# Which of the crystals of space group R3m that contain phosphorus has the wanted transverse speed of sound?

Consider 9 crystals of space group R3m that contain phosphorus. Using PBE in CP2K, we calculate the transverse speed of sound candidate by candidate until one reaches 2.9 km/s within 0.1 km/s.

Each candidate is listed below together with its mean atomic mass, which is known beforehand.

```
candidate   mean atomic mass (u)
InBSbP                        70
In2AsP                        84
AlInSbP                       74
Al4AsP3                       34
InBP2                         47
B2PN                          17
AlIn3Sb2P2                    85
Al2AsP                        40
Ga2AsP                        61
```

For crystals of space group R3m that contain phosphorus, earlier results indicate that mean atomic mass and transverse speed of sound mostly run against each other. A higher mean atomic mass tends to mean a smaller value of transverse speed of sound, and we let this steer the search.

1. We start with Al2AsP, for which the calculation gives 3.9 km/s.
2. The value lies above the target, so the next candidate should have a higher mean atomic mass. We take Ga2AsP, with 61 u, and obtain 3.2 km/s.
3. The straight line through the two latest results meets the target at a mean atomic mass of about 70 u. Among the remaining crystals InBSbP, with 70 u, is closest, and its result is 2.9 km/s.

With this result the search ends, since the crystal matches the target of 2.9 km/s.